We search 12 crystals of three elements for a band gap of 1.8 eV, within 0.2 eV, calculating one candidate at a time with mBJ in VASP 6.6.1. We don't relax the structures in these runs. That step uses PBE, a different method, and happens first. We already know the mean atomic mass of every candidate, so we list it here:

```
candidate         structure  mean atomic mass (u)
Al5GaN6                P31m                  24.1
K3SbS4               Cmc2_1                  45.9
Sc3AlO6                  R3                  25.8
HfSi2O6                  C2                  36.7
KNiF3      cubic perovskite                  31.0
Al3SbAs2               P3m1                  58.8
SiSnS4                 Fmm2                  45.8
ZnSiO3                 Ibam                  28.3
KPS3                   C2/m                  33.3
K2LiSb                 Cmcm                  51.7
Ga6PN5                   Cm                  43.3
GaIn2P3              Cmc2_1                  65.4
```

Among crystals of three elements, a higher mean atomic mass mostly goes with a smaller band gap, judging by earlier results. That guides our choice here.

We begin with Al5GaN6 and get 4.8 eV. Since we're above the target, we try SiSnS4, with its higher mean atomic mass of 45.8 u. It gives 2.6 eV. Fitting a straight line to the last two results, we land at a mean atomic mass of roughly 53.7 u. Among those left, K2LiSb is closest with 51.7 u, and it gives 1.8 eV. So this is the crystal we are looking for, and we stop after three runs.